Identification of a crystal with a specified mean nearest-neighbour distance among crystals of space group P6/mmm that contain tantalum

The task was to find which of 8 crystals of space group P6/mmm that contain tantalum has a mean nearest-neighbour distance of 2.718 Å, within 0.020 Å. The mean nearest-neighbour distance was calculated for one candidate at a time with r2SCAN in the unnamed code. Known values of the mean atomic mass for the candidates are tabulated below.

| candidate | mean atomic mass (u) |
|---|---|
| TaP2 | 81.0 |
| TaCu2 | 102.7 |
| Ta4Al3 | 115.0 |
| Ta4Cu3 | 130.6 |
| TaB2 | 67.5 |
| TaC2 | 68.3 |
| TaSi2 | 79.0 |
| Ta | 180.9 |

Previous results for crystals of space group P6/mmm that contain tantalum had shown that a higher mean atomic mass was mostly accompanied by a larger mean nearest-neighbour distance, and the next pick was based on this.

1. The initial candidate, TaCu2, yielded a mean nearest-neighbour distance of 2.500 Å.
2. The value was below the target. Ta4Cu3 followed, with a higher mean atomic mass of 130.6 u, and yielded 2.567 Å.
3. Since the value fell short of the target, Ta was chosen for its higher mean atomic mass of 180.9 u. The result was 2.710 Å.

This crystal fulfilled the target, 2.718 Å, and the search ended after three runs.